Question: which of 12 crystals that contain arsenic has a band gap of 1.15 eV, within 0.05 eV? The band gap is calculated for one candidate at a time with WC in GPAW.

Already available for all candidates is the mean atomic mass, shown below.

```
candidate     structure  mean atomic mass (u)
GaAs           wurtzite                  72.3
Ga3AsP2            P3m1                  57.7
CdAsP        I2_12_12_1                  72.8
KMgAs            P4/nmm                  46.1
ZrCoAs     half-Heusler                  75.0
Mo6As5P           P-62m                  81.8
Ga4SbAs3          P-43m                  78.2
MgAs4            P2_1/c                  64.8
Ga4SbAs5            I-4                  77.5
TaAs            WC type                 127.9
Ga4InAs5            I-4                  76.8
GaInSbAs           P3m1                  95.3
```

For crystals that contain arsenic, earlier results link a higher mean atomic mass to a smaller band gap in most cases. The choice of candidates follows that trend.

Run 1: GaInSbAs, with 0.00 eV.

Next, KMgAs, picked for its lower mean atomic mass of 46.1 u because the last value was too low. It returns 1.21 eV.

On a linear estimate, the target corresponds to a mean atomic mass of about 48.5 u. Running Ga3AsP2, the closest remaining candidate at 57.7 u, gives 1.06 eV.

After three runs, the search ends without a candidate. The guiding rule and the data collected place the required mean atomic mass between 46.1 u and 57.7 u, and no remaining untried candidate lies there. Closest result: KMgAs, with 1.21 eV.